For ZnCN2 (I-42d), we searched for the share of Zn replaced by Mg at which the lattice parameter a equals 8.7746 Å to within 0.0040 Å, using r2SCAN as implemented in VASP 6.6.1. Only the settings 0, 25, 50, 75 and 100 % are accessible in these calculations.

The search begins at 75 %, with a result of 8.8450 Å.
The value is above the target. Since one run alone cannot tell us which way to go, we tried 50 % next and obtained 8.8321 Å.
This moved toward the target but fell short of it. Going further, to 25 %, gives 8.8013 Å.
The linear estimate based on the last two runs is about 3 %. At 0 %, the nearest setting available, the result is 8.7744 Å.
This meets the target of 8.7746 Å: the run at 0 % gives 8.7744 Å. The search needed four runs.